Goal: a Fermi velocity of 5.673 ×10⁵ m/s (within 0.010 ×10⁵ m/s) for Nb (bcc), to be reached by adjusting the pressure. All runs used PBE in SIESTA. Settings available for the runs: 0, 2, 4 and 6 GPa. Nothing in between could be run.

A first calculation at 0 GPa gave 5.524 ×10⁵ m/s. The first run had used a setting at one end of the range, and its result was too low. Only settings on one side were left, so 2 GPa came next. It gave 5.598 ×10⁵ m/s. From a straight line through the last two points, the target lay at about 4.0 GPa. At 4 GPa, the nearest available setting, the result was 5.666 ×10⁵ m/s. The result lay within the tolerance, so the search stopped there.

The table below records every run, in the order in which it was carried out.

```
pressure (GPa),mean Fermi velocity (×10⁵ m/s)
0,5.524
2,5.598
4,5.666
```